## Target density of GaCuS2 (P3m1): scan over biaxial strain in the (0001) plane

This search looked for the biaxial strain in the (0001) plane at which GaCuS2 (P3m1) had a density of 4.43 g/cm³, within 0.01 g/cm³. All runs used PBEsol in VASP 6.6.1. Only the settings -2, -1, 0, +1 and +2 % were accessible to the calculations.

A first run was made at -2 %. It gave 4.56 g/cm³.

The value at that point was too high. Since stretching a crystal usually lowers its density, the next run used 0 %, which gave 4.43 g/cm³.

This was close enough to the target, and we stopped the search at that point.